# Looking through crystals of space group Imm2 for a given formation energy

Of 14 crystals of space group Imm2, I want the one whose formation energy is -1.479 eV/atom, within 0.050 eV/atom. Calculations with PBE in the unnamed code are done for one candidate at a time. The following table shows the volume per atom of the candidates, as obtained in earlier calculations.

| candidate | volume per atom (Å³) |
|---|---|
| GaIn2SbAs2 | 29.650 |
| Ga3As2P | 22.703 |
| In2S3 | 27.990 |
| Mg2Zn3O5 | 12.259 |
| HfPtSe2S2 | 23.102 |
| In5As3P2 | 28.294 |
| GaIn4As5 | 28.353 |
| GeSb2Te3Se | 32.587 |
| NbPtSe2S2 | 21.684 |
| Al2Ga2InP5 | 21.906 |
| TaNbP2 | 15.949 |
| Mg2ZnCd4HgTe8 | 34.959 |
| AlGa2As3 | 23.639 |
| GeBi2Te3Se | 34.687 |

For crystals of space group Imm2, earlier results suggest that a larger volume per atom mostly goes with a higher formation energy, and the choice of candidates follows this. Starting with Al2Ga2InP5, the formation energy is -0.462 eV/atom. Above target. The next choice is TaNbP2, with a smaller volume per atom of 15.949 Å³, giving -1.000 eV/atom. Since the value is too high, a smaller volume per atom is needed. Mg2Zn3O5 has 12.259 Å³ and gives -1.893 eV/atom. Summary after three runs: the search found no crystal. With -1.479 eV/atom as the target, the search rule and the results in hand place the wanted volume per atom between 12.259 Å³ and 15.949 Å³, and no remaining candidate has a value there. The closest result was -1.893 eV/atom, for Mg2Zn3O5.